This section determines the strain along [1-100] under uniaxial stress that brings the mean nearest-neighbour distance of ZrNiCu (P-62m) to 2.502 Å within 0.001 Å. The calculations use PET-OMAD-S in UPET 0.3.1. The setting must come from the list -1.5, -0.75, 0, +0.75 and +1.5 %, as these are the only values at which a run is possible.

We begin at +0.75 % and obtain 2.516 Å. So far the value is too high. Given that stretching a crystal usually moves its atoms apart, the search turns to 0 %, where the calculation yields 2.511 Å.

Drawing a straight line through the last two results, we expect the target at about -1.35 %. The nearest setting we can use is -1.5 %, which yields 2.502 Å. The value falls within the tolerance, which concludes the search.

The runs discussed so far are summarised in the following table, in chronological order.

| strain (%) | mean nearest-neighbour distance (Å) |
|---|---|
| 0.75 | 2.516 |
| 0 | 2.511 |
| -1.5 | 2.502 |